We look for the strain along [001] under uniaxial stress that brings the transverse strain of CdS (zinc blende) to 0.6 %. A deviation of 0.1 % is allowed. The method is PBEsol, in VASP. The available settings are -3, -1.5, +1.5 and +3 %, and no others.

At +3 %, the first run gives -1.3 %.
The current value is too low. Physics tells us that a crystal that is stretched in one direction usually shrinks across it. This points to +1.5 %, which gives -0.6 %.
A linear estimate from the last two runs gives about -1.1 %. The closest setting we can use is -1.5 %. The result is 0.6 %.
That is close enough. The search took three runs.